## Finding the biaxial strain in the (001) plane that gives FeNi2Ge (P4/mmm) a set density

The task: find the biaxial strain in the (001) plane that gives FeNi2Ge (P4/mmm) a density of 8.68 g/cm³, within 0.02 g/cm³. We calculate with SevenNet-0 in SevenNet. The runs exist for -2, -1, 0, +1 and +2 %, and for no other settings.

At 0 % the calculation gives 8.74 g/cm³.

Physics points the way here: stretching a crystal usually lowers its density. With the value too high, we pick +1 %. The result is 8.67 g/cm³.

This is close enough. We end the search here.